### Finding the strain along [100] under uniaxial stress that gives Re3B (Cmcm) a target density

At which strain along [100] under uniaxial stress does the density of Re3B (Cmcm) come to 18.913 g/cm³, within 0.010 g/cm³? Calculations with PBE in the unnamed code answer the question. The data set contains runs at -1, 0, +1 and +2 % only.

The search begins at 0 %, which gives 18.879 g/cm³. Because the value is too low and stretching a crystal usually lowers its density, the search chooses -1 % next. That run returns 18.948 g/cm³. Between -1 % and 0 % the result passes the target of 18.913 g/cm³, but both values stay outside the tolerance and no further setting is available. The best result is 18.879 g/cm³, at 0 %. A straight line through the two results reaches the target at about -0.5 %.